Among 8 films with (010) faces that contain tungsten, we look for one with a density of states near the Fermi level of 0.80 states/eV per atom, within 0.02 states/eV per atom, calculating the density of states near the Fermi level with r2SCAN in the unnamed code for one candidate at a time.

The mean nearest-neighbour distance of each candidate is known from earlier calculations and is listed below.

```
candidate,crystal structure,film,mean nearest-neighbour distance (Å)
TaWSi4(010),Cmmm,8.0 Å,2.527
Zr3TiRuW2Si2(010),–,"12 Å, Ti at the surface",2.570
TiIr2WO8(010),Immm,9.7 Å,1.922
WMoSi3Ge(010),Amm2,9.1 Å,2.531
W2C(010),Pbcn,9.1 Å,2.076
TiW(010),Cmmm,6.8 Å,2.687
Nb2WCN2(010),Amm2,8.8 Å,2.140
TaW(010),P2/m,15.9 Å,2.726
```

In earlier results for films with (010) faces that contain tungsten, candidates with a larger mean nearest-neighbour distance mostly also had a higher density of states near the Fermi level, so we let the mean nearest-neighbour distance steer the search.

We begin with WMoSi3Ge(010), whose density of states near the Fermi level comes out at 0.41 states/eV per atom.

This is too low, so we turn to a crystal with a larger mean nearest-neighbour distance: TaW(010), whose mean nearest-neighbour distance is 2.726 Å. It gives 0.81 states/eV per atom.

That result lies within the tolerance, which makes this crystal the one sought. The search took two runs in total.